The strain along [1-100] under uniaxial stress at which the volume per atom of BaTiO3 (P6_3/mmc) equals 13.249 Å³ within 0.010 Å³ is sought. Calculations are carried out with PET-MAD-S 1.6 in UPET. Runs are restricted to the settings -2, -1, 0, +1 and +2 %.

At 0 %, a value of 13.177 Å³ is obtained in the first run. The next setting is +2 %, since the value so far is too low and stretching a crystal usually gives it more volume. The run with +2 % returns 13.319 Å³. From a linear estimate based on the last two results, the target is expected near +1.0 %. The closest setting that can be used is +1 %, where 13.248 Å³ is obtained. This result is accepted as within the tolerance, and the search is concluded.

For reference, all runs are tabulated below in order of execution.

| strain (%) | volume per atom (Å³) |
|---|---|
| 0 | 13.177 |
| 2 | 13.319 |
| 1 | 13.248 |